## Finding the shear strain between [1-100] and [0001] that gives Al2GaN3 (P6_3mc) a chosen minimum direct gap

This search asks which shear strain between [1-100] and [0001] gives Al2GaN3 (P6_3mc) a minimum direct gap of 2.975 eV, with a tolerance of 0.006 eV. The answer comes from a series of calculations with PBE in VASP 6.6.1. Only 0, +1.8, +3.6 and +5.4 % are available as settings for the runs, and any answer must be chosen from among them.

To get started, we calculate at 0 % and obtain 3.037 eV.

Since the first run sat at the edge of the available settings and its value was too high, all remaining candidates lie on one side. Of these, +3.6 % comes next, and it gives 2.978 eV.

That result is close enough to the target, 2.975 eV, and the search ends after two runs.